Finding the right biaxial strain in the (001) plane for a chosen mean nearest-neighbour distance in Al4AsP3 (Cm)

At which biaxial strain in the (001) plane does the mean nearest-neighbour distance of Al4AsP3 (Cm) reach 2.4010 Å, to within 0.0010 Å? Calculations with GFN1-xTB in tblite 0.8.0 can answer that. Not every setting is open to calculation. Runs can be carried out at 0, +1.2, +2.4 and +3.6 % only.

A first calculation is made at 0 %. It returns 2.3912 Å.

The result so far is too low, and physics points the way: stretching a crystal usually moves its atoms apart. Moving accordingly to +2.4 % gives 2.4079 Å.

Drawing a straight line through the last two results points to roughly +1.4 %. The closest setting on offer, +1.2 %, yields 2.4005 Å.

Close enough: the search is complete.

For reference, the following table collects each run from the account above, in the order it was done.

| strain (%) | mean nearest-neighbour distance (Å) |
|---|---|
| 0 | 2.3912 |
| 2.4 | 2.4079 |
| 1.2 | 2.4005 |